**Which pressure gives InGaZnO4 (R3m) the wanted density**

PBEsol calculations in the unnamed plane-wave code are used to find the pressure that gives InGaZnO4 (R3m) a density of 6.57 g/cm³. A result within 0.02 g/cm³ counts as a match. No setting other than 0, 2.5, 5 and 10 GPa is open for a run.

The first calculation is done at 0 GPa. It gives 6.38 g/cm³.
A value that is too low calls for a change of setting. It is known that pressure raises the density. This points to 5 GPa. With 5 GPa, the value is 6.56 g/cm³.
This is within the tolerance of the target. The search ends.